Which of these 14 crystals of space group Pmm2 that contain nitrogen has a Fermi velocity of 6.5 ×10⁵ m/s, within 0.2 ×10⁵ m/s? To find out, we calculate the Fermi velocity candidate by candidate, with PBEsol in VASP 6.6.1. Before starting, it helps to recall the volume per atom of the candidates, known from earlier calculations:

| candidate | volume per atom (Å³) |
|---|---|
| TaWN2 | 10.4 |
| NbCrN2 | 9.3 |
| Ti2CN | 10.0 |
| ZrNbN2 | 11.3 |
| InBSbN | 17.8 |
| AlInAsN | 18.2 |
| GaBSbN | 16.7 |
| InBAsN | 15.7 |
| HfCrN2 | 9.7 |
| TaNbCN | 11.0 |
| VWN2 | 9.3 |
| AlBPN | 11.1 |
| AlBAsN | 12.1 |
| GaInSbN | 20.8 |

For crystals of space group Pmm2 that contain nitrogen, earlier results suggest a simple trend: the volume per atom and the Fermi velocity tend to rise together, so a larger volume per atom mostly means a higher Fermi velocity. We let this trend guide the search. Our starting candidate is HfCrN2. Its Fermi velocity turns out to be 2.4 ×10⁵ m/s. We are below the target, and a crystal with a larger volume per atom comes next: GaBSbN, at 16.7 Å³. Its result is 8.5 ×10⁵ m/s. A linear estimate gives a volume per atom of about 14.4 Å³. Among the remaining candidates, InBAsN comes closest at 15.7 Å³. It gives 6.5 ×10⁵ m/s. Since this falls within the tolerance, this crystal is the answer, found after three runs.